## Searching among crystals that contain silicon for a given band gap

Calculations with BLYP+D3(BJ) in SIESTA are used to search 11 crystals that contain silicon for one whose band gap comes to 0.9 eV, allowing a deviation of 0.2 eV, with one candidate calculated at a time.

The search can draw on the mean atomic mass, known for every candidate and set out in the table below.

| candidate | mean atomic mass (u) |
|---|---|
| CuSiO3 (R3c) | 27.93 |
| SiO2 (I4_1/amd) | 20.03 |
| SiO2 (P6_222) | 20.03 |
| Ba2Si (antifluorite) | 100.92 |
| Sr6SiGeO2 (Imm2) | 65.84 |
| Mg2SiGeO6 (R3) | 24.53 |
| Mg2Si (antifluorite) | 25.56 |
| CdSiO3 (R-3c) | 37.70 |
| ZnSiO3 (R3c) | 28.29 |
| Sr2Si (antifluorite) | 67.78 |
| SiO2 (C2) | 20.03 |

For crystals that contain silicon, earlier results indicate that a higher mean atomic mass mostly comes with a smaller band gap. This relation is used to direct the search. Starting with SiO2 (P6_222), the calculation gives a band gap of 5.6 eV. Since this is too high, a crystal with a higher mean atomic mass is taken next: Sr2Si, with a mean atomic mass of 67.78 u, which gives 0.9 eV. This crystal is therefore the one that was sought, and the search ends here.